# Determination of the share of Zr replaced by Ti yielding a specified Debye temperature for ZrC (rock salt)

The question is at which share of Zr replaced by Ti the Debye temperature of ZrC (rock salt) comes to 861.54 K, within 10.00 K. It was answered by calculations with PBEsol using VASP 6.6.1. Only the values 0, 25, 50, 75 and 100 % can be sampled in the calculations.

The first run, at 0 %, gave 709.27 K. With the first run placed at the end of the range and its value found to be too low, the settings on one side were excluded. The calculation at 50 % followed and gave 793.94 K.

According to a straight line through the two latest results, the target lies at about 90 %. At 100 %, the nearest possible setting, 943.54 K was obtained. A straight line through the last two runs reaches the target at about 73 %. The nearest available setting, 75 %, gave 859.88 K. This lies within the tolerance, and the search was ended after four runs.